Selecting from crystals that contain yttrium by elastic constant C44

Which of 9 crystals that contain yttrium has an elastic constant C44 of 62.8 GPa, to within 3.0 GPa? Each candidate is calculated in turn with PBEsol in VASP 6.6.1.

The mean nearest-neighbour distance of each candidate, known from earlier calculations, is listed below.

| candidate | mean nearest-neighbour distance (Å) |
|---|---|
| Y2ScAlO6 (R3) | 2.013 |
| YTlS2 (R-3m) | 2.839 |
| YCo2B2 (I4/mmm) | 2.157 |
| YNi2 (cubic Laves) | 2.643 |
| YRh3B (Pm-3m) | 2.247 |
| Y3InP4 (Pm-3m) | 2.800 |
| YIn3N4 (Pm-3m) | 2.357 |
| YGaN2 (P-6m2) | 2.167 |
| YScAs2 (P4/mmm) | 2.797 |

In earlier results for crystals that contain yttrium, those with a larger mean nearest-neighbour distance have mostly had a lower elastic constant C44. This trend, which holds for crystals that contain yttrium, is used to guide the choice.

YTlS2 is tried first and gives 31.2 GPa. As the result is too low, the search moves to a smaller mean nearest-neighbour distance, choosing YNi2 (2.643 Å). This gives 63.5 GPa. This is the crystal being sought, so the search ends here.